# Which of the crystals with the spinel structure has the required effective hole mass?

The task is to find, among 12 crystals with the spinel structure, a crystal whose effective hole mass is 0.45 mₑ within 0.10 mₑ. Each candidate is calculated in turn with PBEsol, using VASP. The table below gives the minimum direct gap of each candidate, taken from earlier calculations.

| candidate | minimum direct gap (eV) |
|---|---|
| MgAl2Se4 | 1.770 |
| Na2WO4 | 4.936 |
| MgAl2S4 | 2.464 |
| Y2CdS4 | 0.976 |
| K2MoO4 | 4.616 |
| CaY2Se4 | 2.038 |
| ZnAl2S4 | 2.401 |
| Ga2CdS4 | 1.632 |
| ZnIn2S4 | 1.395 |
| ZnGa2S4 | 1.504 |
| Y2CdSe4 | 0.493 |
| Sc2CdSe4 | 0.335 |

We are guided by earlier results for crystals with the spinel structure: within this group, a larger minimum direct gap mostly goes with a larger effective hole mass. For the first candidate, MgAl2Se4, we obtain an effective hole mass of 0.62 mₑ. The result is above the target. The next candidate should have a smaller minimum direct gap, and Ga2CdS4, at 1.632 eV, gives 0.67 mₑ. The result for Ga2CdS4 moved away from the target, against the rule of thumb, so the minimum direct gap is not all that counts. The search goes on. Since the value is too high, we choose ZnIn2S4, with a smaller minimum direct gap of 1.395 eV, and obtain 0.90 mₑ. Against expectation, ZnIn2S4 moves us away from the target, so the minimum direct gap alone cannot guide the choice. We go on. To bring the value down, we move to Y2CdS4, whose minimum direct gap of 0.976 eV is smaller. Its result is 0.49 mₑ. With this result we have found the crystal sought, and the search ends.